We sought the biaxial strain in the (001) plane at which the volume per atom of WSiGe (Pm) reaches 14.101 Å³ within 0.050 Å³, using PBE calculations in VASP. Calculations are available only at the following settings: -2, -1, 0, +1 and +2 %.

The search started at 0 % with a result of 14.557 Å³. It is known that stretching a crystal usually gives it more volume. As the value so far was too high, the search moved to −1 %, where the result was 14.323 Å³.

The straight line through the last two points meets the target at roughly −1.9 %. We therefore ran −2 %, the nearest available setting, and obtained 14.096 Å³. With the target of 14.101 Å³ reproduced within the tolerance, the search is complete.

The complete set of runs is given in the following table, ordered as they were performed.

| strain (%) | volume per atom (Å³) |
|---|---|
| 0 | 14.557 |
| −1 | 14.323 |
| −2 | 14.096 |